Among 9 crystals of space group C222, which reaches a band gap of 6.5 eV to within 0.3 eV? VASP 6.6.1 calculations with mBJ, one candidate at a time, will tell. Structures were relaxed beforehand with r2SCAN.

The candidates and their known mean atomic mass:

| candidate | mean atomic mass (u) |
|---|---|
| Zr2HfTiO8 | 44.73 |
| AlIn3Tl2Sb6 | 125.90 |
| Si2GeO6 | 24.98 |
| Al2Ga4P3N3 | 38.98 |
| ScNb2AlO8 | 32.15 |
| ZrSi2O6 | 27.04 |
| AlGa2In3Sb6 | 103.45 |
| HfSi2O6 | 36.74 |
| ZrGe2O6 | 36.94 |

In earlier results for crystals of space group C222, mean atomic masses and band gaps mostly move in opposite directions: a higher mean atomic mass, a smaller band gap. The selection follows this trend. The calculation for Al2Ga4P3N3, the first candidate, yields 1.9 eV. The result is below the target. We move to a lower mean atomic mass and take Si2GeO6 (24.98 u), which gives 7.4 eV. The linear estimate is a mean atomic mass of about 27.27 u. Of the remaining candidates, ZrSi2O6 comes closest with 27.04 u, and it gives 6.4 eV. The crystal fits the target 6.5 eV. The search is finished.